Question: what biaxial strain in the (010) plane gives MnFeNi2 (Pmmm) a maximum atomic spin moment of 2.93 μB, within 0.01 μB? The runs below use PBEsol as implemented in VASP. The settings I can compute are limited to -1.5, -0.75, 0, +0.75 and +1.5 %.

Run one, at -0.75 %: 2.80 μB.

This is too low. A single run does not tell me the direction, so I add a run at 0 % and get 2.84 μB.

Drawing a straight line through the last two results puts the target near +1.69 %. At +1.5 %, the nearest setting, I obtain 2.93 μB.

The value is close enough to 2.93 μB, so I end the search after three runs.